## WMoSe4 (P-6m2): matching a target band gap by varying the biaxial strain in the (0001) plane

The question was at which biaxial strain in the (0001) plane the band gap of WMoSe4 (P-6m2) reached 1.12 eV, within 0.01 eV. We answered it with G0W0@PBE calculations in ABINIT. Before these calculations, the structures were relaxed with PBE+D3(BJ). Runs were possible only at -1.2, 0, +1.2 and +2.4 %.

A first run at -1.2 % came out at 1.23 eV. The first run sat at the edge of the available settings, and its value came out too high. That left one side to search. 0 % came next and gave 1.20 eV. A straight line through the last two runs reached the target at about +3.2 %. The nearest available setting was +2.4 %. It gave 1.11 eV. The result was close enough to the target of 1.12 eV. The search ended after three runs.